The question addressed here is which of 11 crystals that contain lanthanum reaches a bulk modulus of 24.0 GPa, with a tolerance of 0.4 GPa. It is answered by calculating the bulk modulus with PBE+D3(BJ) in the unnamed code, candidate by candidate. The table below shows the mean nearest-neighbour distance of each candidate, as obtained in earlier calculations.

| candidate | mean nearest-neighbour distance (Å) |
|---|---|
| La4Te3S3 (R3m) | 3.01 |
| LaY3Ge2I4 (Pm) | 3.00 |
| La3YI4O4 (I4mm) | 2.68 |
| LaY3I4O4 (I4mm) | 2.62 |
| LaIO (P4/nmm) | 2.75 |
| LaYGeI2 (P2/m) | 3.04 |
| LaBiI2O2 (P4mm) | 2.72 |
| LaYI2O2 (Imma) | 2.64 |
| La3YGe2I4 (Pm) | 3.08 |
| La2GeI2 (C2/m) | 3.15 |
| La2I3Cl3 (Amm2) | 3.03 |

Among crystals that contain lanthanum, earlier results indicate that a larger mean nearest-neighbour distance mostly goes with a lower bulk modulus. The choice of candidates follows this trend.

The first candidate is La4Te3S3, whose bulk modulus comes out as 31.0 GPa.

Too high, so La2GeI2 is tried next, with a larger mean nearest-neighbour distance of 3.15 Å. Its result is 24.2 GPa.

This is close enough to the target of 24.0 GPa, and the search concludes with this crystal after two runs.